Among 11 crystals that contain gallium, I look for one with a Debye temperature of 529 K, allowing 20 K either way. Each candidate is calculated separately with SevenNet-l3i5 in SevenNet.

For every candidate I already know the mean atomic mass, as the following table shows.

| candidate | structure | mean atomic mass (u) |
|---|---|---|
| GaInP2N4O2 | P1 | 33 |
| Mn2GaB2 | Cmmm | 40 |
| Mg2ScGa3O8 | R-3m | 31 |
| Na2LiGa3Se3S3 | P31c | 50 |
| GaNi6Sn | P-6m2 | 68 |
| Li4AlGa3O8 | P1 | 24 |
| GaHgSbTe | R3m | 130 |
| Sc2AlGaN4 | Cm | 30 |
| AlGa5P3N3 | Cm | 43 |
| GaAg6Sb | Pmm2 | 105 |
| Al6GaBP8 | F-43m | 31 |

Earlier results for crystals that contain gallium show that those with a higher mean atomic mass mostly have a lower Debye temperature. I use this to guide my choice.

I start with GaAg6Sb, whose Debye temperature comes out as 132 K.

Too low, so the next candidate should have a lower mean atomic mass. I pick GaInP2N4O2, with 33 u, which gives 488 K.

Fitting a straight line through the two latest results, I estimate a mean atomic mass of about 25 u. No remaining crystal is closer than Li4AlGa3O8, with 24 u, which gives 531 K.

With this crystal I have found the one with 529 K, after three runs in all.